Search among films that contain gallium for a target electron affinity

Among 9 films that contain gallium, a crystal with an electron affinity of 3.76 eV, to within 0.06 eV, was sought. Candidates were calculated one after another with r2SCAN, using the unnamed code.

The following table records the band gap of the candidates, taken from calculations made earlier.

| candidate | crystal structure | film | band gap (eV) |
|---|---|---|---|
| GaInAs2(11-20) | R3m | 6.2 Å | 0.633 |
| MgGaInO4(11-20) | R3m | 8.4 Å | 2.334 |
| AlGa2N3(100) | Imm2 | 4.7 Å | 1.708 |
| GaInS3(11-20) | R3c | 6.4 Å | 1.606 |
| Al2GaIn2P5(11-20) | R3m | 4.0 Å | 2.370 |
| AlGaAsN(11-20) | P3m1 | 3.6 Å | 2.736 |
| Al3GaP2N2(11-20) | P3m1 | 7.0 Å | 1.827 |
| Ga3AsN2(110) | Cmc2_1 | 10.3 Å | 1.555 |
| SrAlGaSe4(100) | P4/nbm | 3.8 Å | 2.890 |

Earlier results for films that contain gallium showed that those with a larger band gap mostly had a smaller electron affinity, and this guided the choice of candidates.

The first candidate was GaInS3(11-20), whose electron affinity came out as 4.90 eV.

To lower the result, a candidate with a larger band gap was selected, namely SrAlGaSe4(100) (2.890 eV). It gave 3.11 eV.

A linear estimate based on the last two results gave a band gap of about 2.424 eV. The candidate Al2GaIn2P5(11-20), with 2.370 eV, was closest and resulted in 3.59 eV.

By a linear estimate from the two latest results, the target corresponds to a band gap of about 2.186 eV. The closest remaining candidate, MgGaInO4(11-20) at 2.334 eV, yielded 3.84 eV.

After four runs, the search was closed without a result. The rule that guided it, applied to the values already obtained, called for a band gap between 2.334 eV and 2.370 eV. No candidate that remained untried fell within these bounds, and the nearest value found was 3.84 eV, for MgGaInO4(11-20).